Here I looked for the share of F replaced by O that gives Ag2F (CdI2 type) a mean nearest-neighbour distance of 2.4522 Å, allowing a deviation of 0.0080 Å. All runs used PBEsol in VASP. Keep in mind that we can only run the calculations at 0, 25, 50, 75 and 100 %, so the answer has to be one of those settings.

At 75 %, the starting point, the result is 2.3044 Å. The value is too low, but a single run cannot show which way the setting should change. A second run at 50 % gives 2.3269 Å. Moving in the same direction was correct but did not go far enough. At 0 %, further along, the value is 2.4511 Å. That is within the tolerance, so the search stops here.